# Band gap across crystals that contain zirconium: finding a match to the target

The question is which of 10 crystals that contain zirconium has a band gap of 0.32 eV, within 0.06 eV. The band gap is calculated for one candidate at a time with r2SCAN in VASP. Before these calculations, all structures had been relaxed with PBE+D3(BJ).

The mean atomic mass, known beforehand for all candidates, is given in the table below.

| candidate | structure | mean atomic mass (u) |
|---|---|---|
| Zr2Hf2Se3S5 | Cm | 78.1 |
| ZrGe2SnSe8 | Pmm2 | 82.2 |
| ZrTiN2Cl2 | P2/m | 39.7 |
| ZrHfSe2S2 | P-3m1 | 82.0 |
| ZrAsBr | P3m1 | 82.0 |
| ZrSn4Se2S8 | P3m1 | 65.4 |
| ZrWSe4 | P-6m2 | 98.5 |
| ZrBr | R-3m | 85.6 |
| ZrGe2SnO8 | Pmm2 | 40.3 |
| ZrHfSe2S2 | Cm | 82.0 |

In earlier results for crystals that contain zirconium, those with a higher mean atomic mass have mostly had a smaller band gap, and this guides the choice here. First up is ZrBr, with a result of 0.00 eV. As the result lies below the target, the search continues with Zr2Hf2Se3S5, where the mean atomic mass is lower at 78.1 u, and obtains 0.72 eV. A straight line through the last two results puts the target at a mean atomic mass of about 82.3 u. Of the remaining candidates, ZrGe2SnSe8 comes closest at 82.2 u, and it gives 0.00 eV. The result is too low, so a crystal whose mean atomic mass is lower comes next. That is ZrHfSe2S2 (P-3m1) (82.0 u), which gives 0.36 eV. That matches the target of 0.32 eV, and the search ends after four runs.